At which share of N replaced by S does the lattice parameter a of InN (wurtzite) attain 3.5195 Å, within a tolerance of 0.0030 Å? This question is addressed by PET-OMAD-S+D3(BJ) calculations in UPET. The set of settings at which runs were possible comprises 0, 4.17, 6.25 and 12.5 % and no others.

The search starts at 12.5 % and returns 3.5853 Å. A result that is too high at the outermost setting leaves only one direction open. The subsequent run therefore used 6.25 %, for which the value was 3.5477 Å. From a linear estimate through the last two points, the target is expected near 1.6 %. We therefore run at 0 %, the closest available setting, and obtain 3.5175 Å. The value thus meets the target of 3.5195 Å within the stated tolerance, and the search ends here after three runs.